There are 13 crystals that contain hydrogen to choose from. We want one with a band gap of 1.40 eV, give or take 0.20 eV. We calculate one candidate at a time with PBE in SIESTA 5.4.2.

Below is the formation energy of each candidate. These numbers are from earlier calculations.

```
candidate                  formation energy (eV/atom)
CrInH2O4 (Pm)                                 −1.5286
CaPdH3 (cubic perovskite)                     −0.5889
Ca2FeH6 (Fm-3m)                               −0.6131
W3H8 (Cmmm)                                    0.4701
NaLiH4Cl2O2 (Cmcm)                            −1.4947
Al2GaH9 (P-3m1)                                0.0451
BaAlCuH6 (F-43m)                              −0.1960
TiH2 (I4/mmm)                                 −0.5700
LaYH2O4 (Pm)                                  −2.6511
GaHO2 (P2_13)                                 −1.4601
LaH2F (P4/mmm)                                −1.5251
ScH2F (P4/mmm)                                −1.5348
NaAgPdH4 (P4/nmm)                             −0.0833
```

For crystals that contain hydrogen, earlier results show that the formation energy and the band gap mostly move in opposite ways. So a higher formation energy points to a smaller band gap. I chose candidates with this in mind.

Our first candidate is LaYH2O4, with a calculated band gap of 3.90 eV. The result is above the target. The next candidate should have a higher formation energy. We choose GaHO2, at −1.4601 eV/atom. It gives 2.29 eV. Fitting a straight line to the last two results, we expect the target at a formation energy of about −0.8017 eV/atom. The best match left is Ca2FeH6, with −0.6131 eV/atom. This gives 1.37 eV. This is within the tolerance of the target. So this is the crystal we were looking for.